### TaFeS4 (P-6m2): setting the density of states near the Fermi level with the biaxial strain in the (0001) plane

The question here is at which biaxial strain in the (0001) plane the density of states near the Fermi level of TaFeS4 (P-6m2) reaches 0.70 states/eV per atom, within 0.01 states/eV per atom. We answer it with rev-vdW-DF2 calculations in VASP 6.6.1. The available settings are limited to 0, +1.5, +3 and +4.5 %.

The first calculation is done at 0 %. It comes out at 0.65 states/eV per atom. The value from the first run, made at one end of the range of settings, is too low. The remaining candidates all lie on one side of it. Taking +3 % next, we get 0.70 states/eV per atom. The result is close enough to the target, so we are done after two runs.